At which share of Ge replaced by Si does the band gap of Ge3SnO8 (C2/m) reach 2.2 eV, within 0.1 eV? Calculations with PBE in VASP answer this. We are restricted to the settings 0, 33.3, 66.7 and 100 %, since these are the only ones for which calculations can be run.

The search starts at 33.3 %, where the calculation gives 1.5 eV. This is too low, and a single run does not tell us in which direction to move, so a second run is made at 66.7 %. It gives 2.2 eV. The target of 2.2 eV is thus met within the tolerance, and the search ends.